At what strain along [0001] under uniaxial stress does the minimum direct gap of AlGa3P4 (P3m1) equal 1.71 eV to within 0.01 eV? This is determined by rSCAN calculations in GPAW. Runs can be performed at -2, -1, 0, +1 and +2 %, and at no other setting.

Run 1: at 0 %, result 1.89 eV. The value exceeds the target, and the direction of the dependence is not yet known. A second run at +1 % gives 1.95 eV.

The linear estimate based on the last two runs is -3.0 %. At -2 %, the nearest setting available, the result is 1.71 eV. With this result the target of 1.71 eV is reached within the tolerance, and the search stops.

The runs are summarized in the following table, in chronological order.

| strain (%) | minimum direct gap (eV) |
|---|---|
| 0 | 1.89 |
| 1 | 1.95 |
| -2 | 1.71 |